# A worked example: setting the surface energy of PbF2 (P2_12_12_1) through the thickness of a film with (001) faces

Our question concerns PbF2 (P2_12_12_1): for which thickness of a film with (001) faces is its surface energy equal to 0.27 J/m², within a tolerance of 0.01 J/m²? We answer it by calculation, using GPAW with PBEsol. In the present case, a calculation can be run at 4, 8, 12.1 and 16.1 Å only.

A first calculation is made at 16.1 Å. The result is 0.32 J/m². Since the first run sat at the edge of the available settings and its value was too high, the remaining settings all lie on one side. Of these, 12.1 Å is tried next and gives 0.31 J/m². We are still short of the target, although the direction is right. We therefore proceed to 4 Å and find 0.20 J/m². The runs at 4 Å and 12.1 Å lie on either side of the target. We therefore choose 8 Å, which lies between them, and obtain 0.28 J/m². Since this value is close enough to the target of 0.27 J/m², the search is complete. It took four runs.